Among 12 boron vacancies in crystals that contain boron, we want one whose defect formation energy comes to 2.10 eV, within 0.20 eV. Calculations run one candidate at a time with PBEsol in the unnamed code.

Below is the outward shift of the neighbours of each candidate, as found in earlier calculations.

| candidate | crystal structure | defect | mean outward shift of neighbours (Å) |
|---|---|---|---|
| B4C | R-3m | B vacancy (next to 6 B), cell of 59 atoms | 0.03 |
| ThTiB4 | Cmmm | B vacancy (site 1 of 3), cell of 23 atoms | 0.21 |
| FeCoB2 | Pmn2_1 | B vacancy (site 1 of 2), cell of 31 atoms | -0.02 |
| MnCoB2 | I-4m2 | B vacancy (site 2 of 2), cell of 31 atoms | -0.05 |
| Ta3B4 | Immm | B vacancy (3-fold site), cell of 34 atoms | 0.01 |
| WB4 | Immm | B vacancy, +1.5% biaxial strain in the (001) plane, cell of 39 atoms | 0.10 |
| AlB5Sb6 | P3m1 | B vacancy (site 5 of 5), cell of 47 atoms | -0.08 |
| TiNbB4 | P6/mmm | B vacancy, cell of 53 atoms | 0.01 |
| TiB | Pnma | B vacancy, cell of 31 atoms | 0.17 |
| Ta3V3B4 | P2/m | B vacancy (site 1 of 2), cell of 29 atoms | 0.12 |
| BaInBO3F2 | P-62c | B vacancy, cell of 47 atoms | 0.07 |
| FeNiB2 | I-4m2 | B vacancy (site 2 of 2), cell of 31 atoms | -0.08 |

Earlier results for boron vacancies in crystals that contain boron show that those with a larger outward shift of the neighbours mostly have a higher defect formation energy, which helps choose where to look next.

To start, we calculate the B vacancy in AlB5Sb6 and get 0.47 eV. That is too low, so a crystal with a larger outward shift of the neighbours is next: the B vacancy in MnCoB2, whose outward shift of the neighbours is -0.05 Å. It gives 2.03 eV. That fits the target of 2.10 eV, so this crystal is the answer.